# Finding a wanted effective electron mass among crystals of space group P4/mmm

I sought, among 14 crystals of space group P4/mmm, a crystal with an effective electron mass of 0.34 mₑ within 0.02 mₑ. The effective electron mass was computed with WC in SIESTA 5.4.2, one candidate at a time.

Earlier calculations provide the minimum direct gap of every candidate, and I collect them here.

| candidate | minimum direct gap (eV) |
|---|---|
| HfTiPb2O6 | 1.65 |
| BaSrF4 | 6.88 |
| CsPbBr2Cl | 1.53 |
| NaTi2BiO6 | 2.29 |
| CsKICl | 4.22 |
| Sr2ZrPbO6 | 1.79 |
| NaSn2BiO6 | 2.07 |
| SrCdF4 | 4.22 |
| KLaSn2O6 | 1.40 |
| Ba2ZrHfO6 | 3.40 |
| Ba2ZrPbO6 | 1.42 |
| Ba2TiPbO6 | 0.87 |
| NaZr2BiO6 | 2.37 |
| NaHf2BiO6 | 2.55 |

Earlier results for crystals of space group P4/mmm show that those with a larger minimum direct gap mostly have a larger effective electron mass. I use this to guide the choice of the next candidate.

The first candidate is Ba2ZrHfO6, with an effective electron mass of 0.48 mₑ. This is too high, so I turned to a crystal with a smaller minimum direct gap: NaSn2BiO6, whose minimum direct gap is 2.07 eV. It gives 0.35 mₑ. This crystal is the one sought, and two runs were enough to find it.